Using PBEsol in the unnamed code, runs on Ta2Ni (I4/mcm) are made at several values of share of Ni replaced by Pt until the volume per atom comes to 15.7 Å³, within 0.1 Å³. The accessible settings are limited to 0, 25, 50, 75 and 100 %, and the answer is therefore confined to these values.

A first calculation was made at 0 %. It gave 15.2 Å³. Because the first run was made at the extreme setting and its result was too low, the search can proceed in one direction only. The run at 25 % followed and gave 15.7 Å³. The result agrees with the target of 15.7 Å³ within the tolerance, so no further runs are needed. The search took two runs.